The search asks which of 10 crystals that contain lead has a bulk modulus of 79.02 GPa, within 2.00 GPa. The bulk modulus is calculated with PBEsol in Quantum ESPRESSO 7.5, one candidate at a time. For each candidate, the mean nearest-neighbour distance is already available from earlier calculations and is collected in the table that follows.

```
candidate	mean nearest-neighbour distance (Å)
LaSnPb2 (P4/mmm)	3.417
LiPbBr3 (cubic perovskite)	3.153
LiRePb2O6 (Fm-3m)	2.076
CaPbF4 (R-3m)	2.384
Ba3PbTe4 (Pm-3m)	3.421
Sr3PbSe4 (Pm-3m)	3.088
RbPbI2Br (P4/mmm)	3.278
Pb2HN (R-3m)	2.541
BaPb3Se4 (Pm-3m)	3.114
MgPb2S3 (Immm)	2.733
```

Among crystals that contain lead, earlier results indicate that a larger mean nearest-neighbour distance mostly goes with a lower bulk modulus, so the search was steered by the mean nearest-neighbour distance of each candidate.

A first calculation, for Sr3PbSe4, returns 46.89 GPa. To bring the value up, the search turns to Pb2HN, which has a smaller mean nearest-neighbour distance of 2.541 Å. Its result is 58.12 GPa. Since the value lies below the target, the search moves to a smaller mean nearest-neighbour distance and takes LiRePb2O6 (2.076 Å), which yields 108.18 GPa. A straight line through the last two results puts the target at a mean nearest-neighbour distance of about 2.347 Å. Of the candidates left, CaPbF4 comes closest, with 2.384 Å, and gives 80.27 GPa. That result matches the target of 79.02 GPa, so this crystal is the one that was sought.